The question is this. At which pressure does the lattice parameter b of GeSn2C (Pmn2_1) reach 7.849 Å, within 0.005 Å? We answer it with calculations using LDA in CP2K. Runs can only be made at 0, 1, 2 and 3 GPa.

The search begins at 0 GPa, and this run gives 7.863 Å. Here the result is too high. Since pressure usually shortens the lattice parameters, we can tell where to look rather than guess. The next run uses 2 GPa, and it yields 7.815 Å. A straight line through the last two runs reaches the target at about 0.6 GPa. The nearest available setting is 1 GPa, which gives 7.838 Å. No setting gives a result within the tolerance. The target, 7.849 Å, lies between the results for the neighbours 0 GPa and 1 GPa. The closer of these is 1 GPa, at 7.838 Å. If we interpolate linearly, the target would be reached at about 0.6 GPa.